Finding the biaxial strain in the (001) plane that gives SnSiO4 (P2_1/c) a chosen band gap

The task: find the biaxial strain in the (001) plane at which SnSiO4 (P2_1/c) has a band gap of 4.41 eV, within 0.03 eV. We calculate with HSE06@PBE in GPAW. All structures here are relaxed beforehand with r2SCAN. We restrict the search to -2.4, -1.2, 0, +1.2 and +2.4 %, since these are the only settings at which a run is possible.

We begin at 0 %, which gives 4.07 eV.

We fall short of the target, but one point does not tell us which way to move. A second run at -1.2 % gives 4.23 eV.

If we draw a straight line through the last two results, it hits the target near -2.5 %. At -2.4 %, the nearest setting, we obtain 4.39 eV.

That meets the target: at -2.4 % the value is 4.39 eV.